Screening of crystals that contain indium for a target shear modulus

The task was to find which of 14 crystals that contain indium has a shear modulus of 10.2 GPa, within 1.0 GPa. The shear modulus was calculated for one candidate at a time with PET-MAD-S 1.6 in UPET. Earlier calculations had given the following values of mean nearest-neighbour distance for the candidates.

```
candidate      structure  mean nearest-neighbour distance (Å)
Ga2In2SbAsP2          Cm                                2.470
GaIn4P5             Imm2                                2.478
Ga3InSb2P2          Fmm2                                2.489
AgInTe2            I-42d                                2.802
AlIn5As2N4            Cm                                2.164
Al2GaIn2As5           Cm                                2.487
In2BrF            P4/mmm                                3.099
Al3In2Sb2As3          Cm                                2.546
YSc4Al2InN8           Cm                                2.011
Al8GaInSb10           Cm                                2.678
Al2Ga3InAs4P2         Pm                                2.418
GaInSb2             P3m1                                2.706
In4TeS3             P2_1                                2.581
AlIn2SbAs2         I-4m2                                2.601
```

The candidates were ordered using a trend found in earlier results for crystals that contain indium: those with a larger mean nearest-neighbour distance mostly had a lower shear modulus.

1. The initial candidate, In4TeS3, yielded a shear modulus of 17.3 GPa.
2. Since the value exceeded the target, GaInSb2 was chosen for its larger mean nearest-neighbour distance of 2.706 Å. The result was 24.6 GPa.
3. GaInSb2 did not follow the rule of thumb: its result moved away from the target. The mean nearest-neighbour distance alone was therefore not decisive, and further candidates were calculated. With the result too high, the search moved to a larger mean nearest-neighbour distance: In2BrF (3.099 Å), which gave 4.5 GPa.
4. The value was below the target. AgInTe2 followed, with a smaller mean nearest-neighbour distance of 2.802 Å, and yielded 10.8 GPa.

This crystal matched the requirement, and the search ended after four runs.